### Volume per atom of BaFe2As2 (I4/mmm) as a function of biaxial strain in the (001) plane

The biaxial strain in the (001) plane is varied until the calculated volume per atom of BaFe2As2 (I4/mmm) comes within 0.02 Å³ of 19.16 Å³. All runs use PET-OMAD-S in UPET. Calculations can be carried out only at the following settings: 0, +1, +2 and +3 %.

At 0 %, the first run yields 18.93 Å³. At this stage the result was too low. It is known that stretching a crystal usually gives it more volume. Accordingly, the search moved to +1 %, where the calculated value was 19.15 Å³. As this is within the tolerance of the target value, no further runs were made. The search required two runs.